Among 13 crystals of the CsCl type, the search is for a crystal with a density of 10.88 g/cm³, within 0.40 g/cm³, and the candidates are taken one by one and calculated with PBE using VASP. The mean atomic mass of each candidate is already known and is listed in the table below.

```
candidate  mean atomic mass (u)
CsB                        71.9
TaV                       115.9
TaBe                       95.0
LiTa                       93.9
BaS                        84.7
NbAs                       83.9
GaW                       126.8
CaPd                       73.2
CsAs                      103.9
InRh                      108.9
LiSc                       25.9
MgBe                       16.7
BiAs                      142.0
```

Earlier results for crystals of the CsCl type show that those with a higher mean atomic mass mostly have a higher density, and this trend guides the choice of candidates.

The search begins with TaV, whose density comes out as 12.06 g/cm³. The result lies above the target, so the next candidate should have a lower mean atomic mass. This is CsAs, whose mean atomic mass is 103.9 u, and it yields 4.34 g/cm³. The last two results, joined by a straight line, point to a mean atomic mass of about 114.1 u. The search therefore continues with InRh, whose mean atomic mass of 108.9 u is the closest among those left, and obtains 10.65 g/cm³. This crystal is therefore the one that was sought, and the search ends here.